The aim here is to find the share of Ti replaced by Sc at which the shear modulus of Ti (hcp) equals 35.3 GPa to within 1.0 GPa. The calculations use r2SCAN as implemented in VASP. Calculations are available only at 0, 50, 87.5 and 100 %.

A first calculation at 0 % yields 52.3 GPa. A value that is too high at the extreme setting of the range leaves only one direction open. The search continued with 87.5 % and obtained 30.4 GPa.

From a linear estimate through the last two points, the target lies at about 68 %. The next run therefore uses 50 % and gives 35.5 GPa. The result is close enough to 35.3 GPa to lie within the tolerance, so the search stops here.